Target: a volume per atom of 9.162 Å³ (tolerance 0.020 Å³) for Mg3ZnO4 (Cmmm), adjusted through the biaxial strain in the (001) plane. Method: PBEsol, VASP. Within this data set, the setting takes the values -3, -2, -1 and 0 % only.

Starting at 0 %, the calculation gives 9.435 Å³. The result is too high. The side of the next step is fixed by the fact that stretching a crystal usually gives it more volume, and the run at −1 % gave 9.299 Å³.

A linear estimate based on the last two runs gives about −2.0 %. Of the available settings, −2 % is closest. It yields 9.167 Å³. This value lies within the tolerance of the target, and the search stops here.